### Pressure as a handle on the lattice parameter a of LaAlO3 (Imma)

So, for LaAlO3 (Imma), we're looking for the pressure where the lattice parameter a comes out at 5.3121 Å, within 0.0020 Å. Each run is a PBEsol calculation in VASP 6.6.1. Here the choice is fixed in advance: a run is possible at 0, 1.5, 3 and 4.5 GPa and at no other setting.

Our first run is at 0 GPa, and it returns 5.3386 Å. With the value too high, and given that pressure usually shortens the lattice parameters, the next setting to try is 3 GPa. It gives 5.3128 Å. So we are within the tolerance of the target and can stop here.